For 8 crystals of three elements, the question is which one has a band gap of 1.95 eV, give or take 0.08 eV. The band gap of each candidate is calculated in turn with RPBE in GPAW. All structures were first relaxed with PBE, and these relaxed structures were used here.

Below, each candidate is shown with its mean atomic mass, which is available in advance.

```
candidate                  mean atomic mass (u)
CrMoTe6 (Fm-3m)                             114
CaTiO3 (cubic perovskite)                    27
In5AsP4 (Imm2)                               77
ScNbNi2 (Pm)                                 64
SiGeO4 (C2)                                  27
Ga3InN4 (Pm)                                 48
Fe2BSb (P2_1)                                61
GaSbSe3 (Cc)                                 86
```

Among crystals of three elements, a higher mean atomic mass has mostly gone with a smaller band gap in earlier results, and the search uses this as a guide.

The first candidate is GaSbSe3, and its band gap comes out as 1.17 eV.

The result falls short of the target. Moving to a lower mean atomic mass, the next candidate is ScNbNi2 (64 u), which gives 0.00 eV.

This does not fit the rule of thumb: the result for ScNbNi2 is further from the target, showing that mean atomic mass alone does not settle it. The search continues. Since the value is below the target, a candidate with a lower mean atomic mass is chosen: CaTiO3, at 27 u. Its result is 1.95 eV.

The search ends here, since this crystal meets the target of 1.95 eV.